### NaF (rock salt): thickness of a film with (110) faces required for a specified electron affinity

The electron affinity of NaF (rock salt) depends on the thickness of a film with (110) faces, and PBE+D3(BJ) runs in CP2K 2026.2 are used to find where it reaches 1.243 eV, within 0.006 eV. Before these calculations, all structures had been relaxed with PBEsol. Calculations can be performed at 6.6, 9.8, 13.1 and 16.4 Å only.

The first run, at 9.8 Å, gives 1.293 eV. The result lies above the target. To find the direction, a second run at 13.1 Å is needed, and it gives 1.265 eV.

The result moved toward the target but fell short, so the next run is at 16.4 Å, further on. It gives 1.246 eV. This is within the tolerance of the target, and the search ends after three runs.